### Tuning the mean nearest-neighbour distance of LaCrGe3 (P6_3/mmc) by strain along [11-20] under uniaxial stress

Calculations with PET-OMat-S in UPET 0.3.1 were used to locate the strain along [11-20] under uniaxial stress at which the mean nearest-neighbour distance of LaCrGe3 (P6_3/mmc) came to 2.6201 Å, within 0.0010 Å. Only the settings -3, -1.5, 0, +1.5 and +3 % were available for the calculations.

At -3 %, the initial run resulted in 2.6067 Å.

The result was too low, so the next setting was taken on the side indicated by the relation that stretching a crystal usually moves its atoms apart. -1.5 % was then calculated, giving 2.6202 Å. The target of 2.6201 Å was thus met within the tolerance, and no further runs were made.